This search seeks the strain along [0001] under uniaxial stress for which AlInAs2 (R3m) has a band gap of 0.57 eV, with a tolerance of 0.01 eV. Each run is a PBE+D4 calculation performed in CP2K 2026.2. Within this study, a crystal can be evaluated at -3.6, -2.4, -1.2 and 0 % only.

A first calculation is made at 0 % and returns 0.41 eV. The initial calculation was made at an extreme setting and produced a value below the target. This leaves only settings on one side, and the search proceeds to −1.2 %, for which the result is 0.49 eV. According to a linear estimate based on the last two runs, the target should be met at about −2.4 %. At −2.4 %, the nearest setting that can be used, the result is 0.57 eV. The target of 0.57 eV is thereby met within the tolerance, and the search stops here.

The complete set of runs, arranged in the order in which they were made, is given in the table below.

| strain (%) | band gap (eV) |
|---|---|
| 0 | 0.41 |
| −1.2 | 0.49 |
| −2.4 | 0.57 |